For Pb2TeS (C2/m), we seek the strain along [001] under uniaxial stress that brings the mean nearest-neighbour distance to 3.0362 Å, allowing a deviation of 0.0010 Å. The values come from UPET calculations with PET-OMat-S. Calculations are available at -3, -1.5, 0, +1.5 and +3 % and at no other settings.

The first run, at 0 %, gives 3.0309 Å.

It is known that stretching a crystal usually moves its atoms apart. Given a value that is too low, the search turns to +3 %, where the result is 3.0464 Å.

Drawing a straight line through the two latest points, one expects the target at roughly +1.0 %. At +1.5 %, the nearest setting available, the calculation gives 3.0369 Å.

The target of 3.0362 Å is thereby met within the tolerance, after three runs in all.